The question is which of 9 crystals of space group R-3m that contain antimony has an elastic constant C12 of 10 GPa, within 2 GPa. We calculate the elastic constant C12 one candidate at a time with PBEsol in VASP 6.6.1. The mean nearest-neighbour distance for each candidate is already known from earlier calculations:

| candidate | mean nearest-neighbour distance (Å) |
|---|---|
| K4BeSb2 | 2.998 |
| K3Cu3Sb2 | 2.901 |
| LiSbTe2 | 2.994 |
| LiSbS2 | 2.686 |
| Ca2SbI | 3.145 |
| Rb2KAu3Sb2 | 3.047 |
| In2SbP | 2.810 |
| AlSbN2 | 2.185 |
| LiSbSe2 | 2.798 |

Earlier work on crystals of space group R-3m that contain antimony gives a useful rule of thumb: larger mean nearest-neighbour distance, mostly lower elastic constant C12. That is what steers the next pick.

The first candidate is AlSbN2, and its elastic constant C12 comes out at 106 GPa. The result is above target, so a larger mean nearest-neighbour distance is called for. Rb2KAu3Sb2 has 3.047 Å and comes out at 11 GPa. This crystal fits the requirement, which wraps up the search after two runs.